## Adjusting the biaxial strain in the (001) plane to obtain a chosen mean nearest-neighbour distance for SrCaTaGaO6 (I-4)

The aim is to find the biaxial strain in the (001) plane at which the mean nearest-neighbour distance of SrCaTaGaO6 (I-4) reaches 2.079 Å, within 0.001 Å. Calculations with PBEsol in VASP are used to answer this. Only the settings 0, +1.2, +2.4 and +3.6 % were available for the runs.

At 0 %, the first calculation gives a value of 2.083 Å.

The opening run sat at one end of the available settings, and the value it produced was too high. The remaining candidates all lie on one side, so +2.4 % comes next. Its result is 2.076 Å.

A linear estimate from the last two results places the target near +1.4 %, so the next run is at +1.2 %, the closest available setting. It yields 2.079 Å.

The result lies within the tolerance, and the search is complete after three runs.